### Choosing from crystals that contain antimony on the basis of elastic constant C44

Candidates are drawn from 9 crystals that contain antimony, and for each in turn the elastic constant C44 is calculated with MACE-MPA-0 in MACE. The aim is a value of 8.73 GPa, within 2.00 GPa. The table below lists the formation energy for each candidate, taken from earlier calculations.

| candidate | formation energy (eV/atom) |
|---|---|
| Sc3Sb2S (P-3m1) | -1.20 |
| ScAlSb2O6 (R3m) | -2.36 |
| Cs2NbSbO6 (P4/mmm) | -1.87 |
| Ta3Sb2 (R-3m) | 0.01 |
| ZrZn4Sb2As2 (P4/mmm) | -0.11 |
| PbSb2O6 (P-31m) | -1.61 |
| BaIn2SbP (P6_3mc) | -0.50 |
| Ga4GeSb2Te (I-42m) | -0.17 |
| SnSbO4 (I-4m2) | -1.55 |

Earlier results for crystals that contain antimony show that those with a higher formation energy mostly have a lower elastic constant C44. This guides the choice of candidate.

1. Starting with ScAlSb2O6, one obtains 23.78 GPa.
2. The value lies above the target, so Cs2NbSbO6, whose formation energy of -1.87 eV/atom is higher, is calculated next, giving 90.45 GPa.
3. Contrary to the rule of thumb, Cs2NbSbO6 lies further from the target, which shows that the formation energy is not all that counts. With the result above the target, ZrZn4Sb2As2 follows, having a formation energy of -0.11 eV/atom, which is higher. Its result is 16.86 GPa.
4. The result exceeds the target. The next candidate is therefore Ta3Sb2, whose formation energy is higher at 0.01 eV/atom, and it yields 8.66 GPa.

As the value meets the target of 8.73 GPa within the tolerance, the search ends with this crystal.